Search over share of Nb replaced by Ta for a set band gap in Rb2KNb3O9 (P3m1)

For Rb2KNb3O9 (P3m1), the share of Nb replaced by Ta is varied until the band gap comes within 0.002 eV of 2.191 eV. All runs use PBEsol in the unnamed code. Runs are available only at 0, 33.3, 66.7 and 100 %.

The first calculation is done at 0 %. It gives 2.341 eV. The search began at the end of the range. That first value was too high. So the remaining settings all lie on one side. Next comes 66.7 %, which gives 2.190 eV. The search ends here, after two runs. The result is within the tolerance. Interpolation between the runs puts an exact value of 2.191 eV at about 66.3 %.